Calculations with PET-MAD-S 1.6 in UPET search 11 crystals that contain niobium for an elastic constant C33 of 420.02 GPa, within 20.00 GPa, one candidate at a time.

Previous calculations fix the formation energy of every candidate. The table below gathers these results.

\begin{tabular}{lrr}
\hline
candidate & structure & formation energy (eV/atom) \\
\hline
TaNb2CN2 & P3m1 & -1.08 \\
NbW3 & P4/mmm & -0.03 \\
Nb8Au & I4/mmm & -0.06 \\
Ta2NbN3 & P-62c & -1.30 \\
NbAl2Ru3 & P-3m1 & -0.75 \\
HfNb4C2N3 & R3m & -1.13 \\
Nb2Mo2Si7Ge & P4mm & -0.42 \\
NbW4MoC6 & P-6m2 & -0.26 \\
Ta2NbCN2 & P-6m2 & -1.07 \\
NbCu & I4\_1/amd & 0.25 \\
NbRu2Mo & P4/mmm & -0.04 \\
\hline
\end{tabular}

The search draws on a trend among crystals that contain niobium: in earlier results, those with a higher formation energy mostly show a lower elastic constant C33. The first candidate is TaNb2CN2, and its elastic constant C33 is 659.12 GPa. Too high, so we pick a crystal with a higher formation energy. The choice is Nb2Mo2Si7Ge, at −0.42 eV/atom, which gives 426.42 GPa. This crystal fits the target of 420.02 GPa, and the search concludes after two runs in total.